For MgZnO2 (P3m1), the strain along [0001] under uniaxial stress is sought that gives a minimum direct gap of 1.491 eV, with a tolerance of 0.004 eV. All runs use PBEsol in Quantum ESPRESSO. No setting other than -2, -1, 0, +1 and +2 % can be used in the runs.

Run 1, at 0 %, gives 1.538 eV. Above target, direction unknown. Second run at -2 %: 1.575 eV. Drawing a straight line through the two latest results puts the target near +2.5 %, so the next run is at +2 %. It gives 1.494 eV. The result agrees with the target of 1.491 eV to within the tolerance, so the search is complete after three runs.